Target effective electron mass among crystals that contain carbon

The search covers 9 crystals that contain carbon. Effective electron mass is calculated successively with TPSS in VASP until a value within 0.005 mₑ of 0.141 mₑ is found. Table: band gap per candidate, from earlier calculations.

```
candidate        band gap (eV)
HfSiC2 (P3m1)             1.18
Ga4CO4 (Cmc2_1)           2.80
SrCN2 (R-3m)              3.60
Na2PtC2 (P-3m1)           0.32
Cs2PtC2 (P-3m1)           1.26
Rb2PtC2 (P-3m1)           1.16
ZrSiC2 (P3m1)             0.87
Al4CO4 (Cmc2_1)           4.00
K2PtC2 (P-3m1)            0.99
```

In earlier results for crystals that contain carbon, band gap and effective electron mass mostly rise together: a larger band gap means a larger effective electron mass. This informs which candidate is tried.

1. First calculated: SrCN2, with an effective electron mass of 0.594 mₑ.
2. The value is too high. Na2PtC2, whose band gap is smaller at 0.32 eV, is calculated next and gives 0.142 mₑ.

Search complete: this crystal meets 0.141 mₑ.